Thickness of a film with (010) faces as a control on the mean nearest-neighbour distance of OsSe2 (Pnnm)

The aim here is to find the thickness of a film with (010) faces at which OsSe2 (Pnnm) attains a mean nearest-neighbour distance of 2.3996 Å, to within 0.0020 Å. The mean nearest-neighbour distance is computed with PBEsol in VASP 6.6.1. It should be kept in mind that the calculations were restricted to 6, 8.9, 11.9 and 14.9 Å.

A first calculation at 11.9 Å gives a value of 2.4099 Å. This is too high, and a single run does not show which way to go, so a second run is made at 14.9 Å. It gives 2.4171 Å.

The direction of that step was wrong. Trying 8.9 Å on the other side instead, the result is 2.3984 Å. The value falls within the tolerance, and the search stops here, having used three runs.